To find out at which pressure the volume per atom of HgO (rock salt) equals 13.9 Å³ within 0.1 Å³, a series of PBEsol runs was made in VASP 6.6.1. Keep in mind that results exist only at 0, 4, 8, 12 and 16 GPa.

The search begins at 0 GPa, with a result of 14.2 Å³. So far the result is too high. We know that pressure lowers the volume per atom, so the search moves to 4 GPa. That run gives 13.9 Å³. That result is within the tolerance, which ends the search.